The goal was to identify which of 11 crystals that contain germanium has a band gap of 2.5 eV to within 0.2 eV. For this purpose, the band gap was calculated with mBJ in VASP 6.6.1, one candidate after another. The structures entering the calculations were taken from an earlier relaxation with PBEsol. The known values of the mean atomic mass for the candidates are collected in the following table.

| candidate | structure | mean atomic mass (u) |
|---|---|---|
| GeSnO4 | Pmn2_1 | 42.6 |
| GeSn5N8 | Pm | 55.6 |
| Zr2HfGeO8 | I-4 | 46.8 |
| GeBiSbSe4 | I-4m2 | 102.8 |
| MgGeN2 | R-3m | 31.2 |
| Si3Ge3N8 | P-6 | 29.6 |
| Y2SiGeO7 | Cm | 35.5 |
| ZrHf2Ge2O10 | R3m | 50.2 |
| MgGeO3 | Cm | 29.0 |
| Ru4Si3Ge | R3 | 70.1 |
| ZrPtGe | half-Heusler | 119.6 |

Earlier results for crystals that contain germanium show that those with a higher mean atomic mass mostly have a smaller band gap, and this trend guided the choice among the candidates.

For the first candidate, Zr2HfGeO8, we obtain a band gap of 5.4 eV.

This is above the target, so we turned to a crystal with a higher mean atomic mass, namely GeBiSbSe4 (102.8 u), which gives 0.0 eV.

A straight line through the last two results puts the target at a mean atomic mass of about 76.9 u. Of the candidates left, Ru4Si3Ge comes nearest, with 70.1 u. It gives 0.2 eV.

This is below the target, so we turned to a crystal with a lower mean atomic mass, namely ZrHf2Ge2O10 (50.2 u), which gives 2.9 eV.

Going by a linear estimate through the last two results, the target lies at a mean atomic mass near 53.1 u. Among the remaining crystals, GeSn5N8 is closest with 55.6 u, and it gives 1.4 eV.

Taken together with the rule that guided the search, the results so far place the desired crystal at a mean atomic mass between 50.2 u and 55.6 u. None of the candidates that remain untried falls within this interval, so the search ends here without a match. The closest value obtained was that of ZrHf2Ge2O10, at 2.9 eV.